The aim is to find the pressure at which CaCuO2 (P4/mmm) has a density of 5.26 g/cm³, to within 0.03 g/cm³. Calculations were carried out with PBEsol in the unnamed code. Calculations are available only at 0, 5, 10 and 20 GPa.

The value obtained at 0 GPa, the starting point, is 4.91 g/cm³. The result up to this point is too low. Given that pressure raises the density, the setting 5 GPa is taken next, and it gives 5.09 g/cm³. From a linear estimate based on the last two runs, about 9.7 GPa is expected to give the target. The calculation is therefore run at 10 GPa and returns 5.26 g/cm³. This value meets the target within the tolerance, and the search is therefore complete.